### Screening of crystals that contain cobalt for a target volume per atom

This record covers a search among 10 crystals that contain cobalt for a volume per atom of 11.914 Å³ within 0.300 Å³. The volume per atom of each candidate was calculated individually, using PBE in VASP. The mean atomic mass was known for each candidate in advance:

```
candidate    structure  mean atomic mass (u)
Dy8AlGa2Co      Cmc2_1                127.11
CoNi2Ir3Si3       P3m1                 93.03
CoRuAs            Pnma                 78.31
TmSc2CoGe3        C2/m                 76.52
AlCoCu2            R3m                 53.25
CoCu2SiO4        I-42m                 34.76
Hf2CoIr3Si4       C222                110.49
MnCoPdPt          P4mm                103.84
CoPt7GeSn3          Pm                154.44
CoAg              Fdd2                 83.40
```

For crystals that contain cobalt, earlier results indicated that the volume per atom was mostly larger where the mean atomic mass was higher. The search made use of this.

1. CoAg was calculated first. Its volume per atom came out at 14.470 Å³.
2. Since the value exceeded the target, AlCoCu2 was chosen for its lower mean atomic mass of 53.25 u. The result was 12.378 Å³.
3. A straight line through the last two results put the target at a mean atomic mass of about 46.56 u. Of the remaining candidates, CoCu2SiO4 came nearest (34.76 u) and gave 11.395 Å³.

Result: no crystal found. The rule used for the search, together with the results obtained, indicated a mean atomic mass between 34.76 u and 53.25 u. None of the candidates not yet tried lay within those limits. The closest was AlCoCu2, at 12.378 Å³. In total, three runs were made.